## Which biaxial strain in the (0001) plane puts the mean nearest-neighbour distance of Ca2AuBrO2 (R-3m) where we want it

At what biaxial strain in the (0001) plane does Ca2AuBrO2 (R-3m) reach a mean nearest-neighbour distance of 2.2978 Å, to within 0.0010 Å? Calculations with SevenNet-0 in SevenNet 0.13.0 can settle this. The choice is limited to -4.5, -3, -1.5 and 0 %, so any answer has to be one of those.

The first run, at 0 %, gives 2.3172 Å. At this point the result is too high. The physics helps here: stretching a crystal usually moves its atoms apart. So -3 % is the sensible next step, and it returns 2.3010 Å. Moving on in the same direction, to -4.5 %, gives 2.2940 Å. This is a case where the available settings are simply too coarse. The results for the neighbours -4.5 % and -3 % bracket 2.2978 Å, but neither is within tolerance. The nearest is -3 %, at 2.3010 Å. A straight-line interpolation between the two suggests about -3.7 %.